Aim: find which of 10 crystals of space group Pmm2 that contain phosphorus has a formation energy of −0.451 eV/atom, within 0.007 eV/atom. The formation energy is calculated with PET-MAD-S 1.6+D3(BJ) in UPET, one candidate at a time. Earlier calculations give the mean nearest-neighbour distance of each candidate. The table lists them.

| candidate | mean nearest-neighbour distance (Å) |
|---|---|
| AlB7P4N4 | 1.5898 |
| Al3InSbAsP2 | 2.4486 |
| AlIn3SbAsP2 | 2.5159 |
| Al2In2SbAsP2 | 2.4800 |
| Ga6Sb2As3P | 2.4785 |
| GaB7P4N4 | 1.5898 |
| Al4As3P | 2.4088 |
| AlGaIn2P4 | 2.4120 |
| Al4SbAsP2 | 2.4288 |
| In6Sb2As3P | 2.6602 |

Among crystals of space group Pmm2 that contain phosphorus, a larger mean nearest-neighbour distance mostly goes with a higher formation energy, according to earlier results. We use this to choose the next candidate.

Ga6Sb2As3P is calculated first. The formation energy is −0.350 eV/atom. The result is too high. Next is a crystal with a smaller mean nearest-neighbour distance: Al4As3P, with 2.4088 Å. It gives −0.624 eV/atom. A linear estimate places the target near a mean nearest-neighbour distance of 2.4528 Å. The next candidate is Al3InSbAsP2 (2.4486 Å), the closest of those remaining, with a result of −0.448 eV/atom. This crystal meets the target. The search is complete.